# The strain along [100] under uniaxial stress at which Ge7SnSe8 (Cm) attains a prescribed band gap

This search seeks the strain along [100] under uniaxial stress for which the band gap of Ge7SnSe8 (Cm) equals 0.678 eV within 0.010 eV. All runs are LDA calculations in CP2K. The geometries used here come from an earlier relaxation with rev-vdW-DF2. Only the settings -1, 0, +1 and +2 % are available for calculation.

Run 1 is at 0 % and gives 0.583 eV.

The value is too low. The direction is not yet known, so a further run is made at -1 %. It yields 0.539 eV.

The last two runs, joined by a straight line, point to about +2.2 %. The closest available setting, +2 %, gives 0.709 eV.

A linear estimate gives about +1.5 %. The nearest setting that can be used is +1 %. It gives 0.644 eV.

The search ends without a setting that meets the tolerance. The two neighbouring settings +1 % and +2 % bracket the target of 0.678 eV. Their results both lie outside the tolerance. The closest result is 0.709 eV, obtained with +2 %. Interpolating linearly between them gives about +1.5 %.